Finding the strain along [001] under uniaxial stress that gives TaMo3N4 (P2/m) a target mean nearest-neighbour distance

At which strain along [001] under uniaxial stress does the mean nearest-neighbour distance of TaMo3N4 (P2/m) reach 2.1986 Å, within 0.0007 Å? We answer this with PBE calculations in Quantum ESPRESSO 7.5. Only the settings 0, +0.75, +1.5 and +2.25 % can be used.

The first run, at 0 %, gives 2.1896 Å. The value so far is too low. Since stretching a crystal usually moves its atoms apart, the next setting is +1.5 %. It gives 2.1988 Å. This value is within the tolerance of the target. The search took two runs in total.